**Lattice parameter b of BaHfInSi2 (Cmmm) as a function of pressure**

At which pressure does the lattice parameter b of BaHfInSi2 (Cmmm) come to 11.4393 Å, within a tolerance of 0.0050 Å? This is established through calculations with PBE using VASP. Only the settings 0, 0.5, 1 and 1.5 GPa are accessible to calculation.

The starting point is 0 GPa, which gives 11.5092 Å. The result so far is too high. The relation that pressure usually shortens the lattice parameters determines the side on which the search continues, and the calculation at 1 GPa yields 11.4405 Å. This agrees with the target within the tolerance, so no further calculation is required.